Which biaxial strain in the (0001) plane gives In2Ni3Pd (P-6m2) a volume per atom of 15.72 Å³, within 0.02 Å³? Each run is a PBEsol calculation in GPAW. The available settings are -1.5, -1, -0.5 and 0 %, and no runs can be made at other values.

At 0 % the calculation gives 15.81 Å³. So far the result is too high. Because stretching a crystal usually gives it more volume, the search moves to -1 %. The result there is 15.60 Å³. From a linear estimate, the target lies at about -0.43 %. Running the nearest setting, -0.5 %: 15.71 Å³. That lies close enough to the target of 15.72 Å³, and the search stops here after three runs.